For Co2MoB4 (Immm), we look for the strain along [001] under uniaxial stress that brings the density to 7.44 g/cm³, within 0.01 g/cm³. Each run uses PET-OMat-S in UPET. The runs are limited to -3, -2, -1 and 0 %, and nothing in between.

At -3 %, our first calculation gives 7.51 g/cm³. Right now we are too high. Here the physics helps: stretching a crystal usually lowers its density. That points us to -1 %, which gives 7.44 g/cm³. That falls inside the tolerance around the target, and we are done after two runs.